Matching a wanted volume per atom within crystals that contain oxygen

This search looks for a crystal with a volume per atom of 11.61 Å³, within 0.10 Å³, among 9 crystals that contain oxygen. Each candidate in turn gets a PBEsol calculation in VASP. We already know the mean atomic mass of each candidate. The values follow.

| candidate | mean atomic mass (u) |
|---|---|
| LaFe2RuO6 (R3) | 44.8 |
| BaAl2RuO6 (R32) | 38.8 |
| Li8CeO6 (R-3) | 19.4 |
| Hf2SiSnO8 (Immm) | 52.6 |
| KCuO (I4/mmm) | 39.5 |
| Hf3GeO8 (C2/m) | 61.3 |
| MgHgO2 (Pmn2_1) | 64.2 |
| CaZrGa2O6 (R32) | 36.7 |
| BaNaTi2O6 (P4/mmm) | 35.2 |

The search draws on earlier results for crystals that contain oxygen, which show that a higher mean atomic mass mostly comes with a larger volume per atom.

First, we calculate MgHgO2 and obtain 14.25 Å³. To bring the result down toward the target, we choose a lower mean atomic mass: Hf2SiSnO8 with 52.6 u, giving 11.15 Å³. Since the value is too low, the next choice is Hf3GeO8, with a higher mean atomic mass of 61.3 u. The calculation returns 11.60 Å³. With this result, the crystal matches the target, and the search finishes.